We determine the pressure at which the shortest interatomic distance of Ba (diamond) reaches 3.16 Å within 0.01 Å, using PBEsol calculations in the unnamed plane-wave code. Calculations are available only at the following settings: -1, 0, 0.3, 0.7, 1.5, 3, 5, 7.5 and 10 GPa.

Starting at 7.5 GPa, the calculation returns 2.96 Å.

The result so far is too low. Given that pressure usually brings the atoms closer together, 5 GPa is chosen next and yields 3.01 Å.

A linear fit to the two most recent results places the target near -2.50 GPa. At -1 GPa, the nearest setting available, the result is 3.31 Å.

Taking the last two results as linear gives about 2.00 GPa for the target. The nearest available setting is 1.5 GPa, with 3.12 Å.

From a straight line through the last two runs, the target lies at about 0.97 GPa. The run at 0.7 GPa, the closest available setting, gives 3.16 Å.

This lies within the tolerance, and the search ends.

The runs, in chronological order, are summarized in the following table.

| pressure (GPa) | shortest distance (Å) |
|---|---|
| 7.5 | 2.96 |
| 5 | 3.01 |
| -1 | 3.31 |
| 1.5 | 3.12 |
| 0.7 | 3.16 |